**Searching crystals of space group Pmmm for a wanted shear modulus**

I want to find which of 10 crystals of space group Pmmm has a shear modulus of 123 GPa, within 3 GPa. I calculate the shear modulus for one candidate at a time with MACE-MPA-0 in MACE. I collected the mean nearest-neighbour distance of the candidates from earlier calculations:

| candidate | mean nearest-neighbour distance (Å) |
|---|---|
| Fe3Co4Pt5 | 2.6208 |
| ZrHfTiGeO8 | 1.9810 |
| ScVGa2 | 2.7152 |
| Mn2Fe3Co3 | 2.4548 |
| CoAgRu2 | 2.5399 |
| TaMoB4 | 1.9865 |
| FeNi2Mo | 2.5014 |
| ThLaZn4 | 2.8477 |
| Fe2Co3Pt3 | 2.5997 |
| Ti3MoN4 | 2.0967 |

I go by a trend among crystals of space group Pmmm: a larger mean nearest-neighbour distance usually comes with a lower shear modulus. Candidate 1 is CoAgRu2. Result: 68 GPa. Below target. Next candidate: Ti3MoN4, mean nearest-neighbour distance 2.0967 Å, which is smaller. It gives 122 GPa. Good enough: this crystal meets the target, and it took two runs.